### Finding the right biaxial strain in its plane for a chosen band gap in Sb4Te3Se3 (single layer)

We look for the biaxial strain in its plane that gives Sb4Te3Se3 (single layer) a band gap of 0.266 eV, within 0.001 eV. Each run is a PBEsol calculation in GPAW. Before these calculations, the structures had been relaxed with PBE. Runs were possible at a fixed set of settings only. These were -3, -1.5, 0 and +1.5 %.

At -1.5 %, the calculation gives 0.264 eV. The result is below the target. We need a second point to learn the direction. At +1.5 %, we get 0.157 eV. The step took us further from the target. So we turn around and try -3 %. It yields 0.266 eV. The value is within the tolerance. No further runs are needed.